Reaching a chosen volume per atom in MgTe (R3m) by adjusting the share of Mg replaced by Cd

Using the unnamed code at the PBEsol level, we search for the share of Mg replaced by Cd that brings the volume per atom of MgTe (R3m) to 34.025 Å³ within 0.040 Å³. Runs are available at 0, 16.7, 66.7, 83.3 and 100 % and at no intermediate values.

We start at 16.7 % and obtain 33.503 Å³. The value falls short of the target. Since a single run gives no direction, we try 66.7 % next, obtaining 33.905 Å³. Following a straight line through the latest pair of runs points to roughly 82 %. The calculation at 83.3 % returns 34.031 Å³. This meets the target: at 83.3 %, the value is 34.031 Å³, after three runs.

All runs described above are listed below in the order in which they were performed.

| share replaced (%) | volume per atom (Å³) |
|---|---|
| 16.7 | 33.503 |
| 66.7 | 33.905 |
| 83.3 | 34.031 |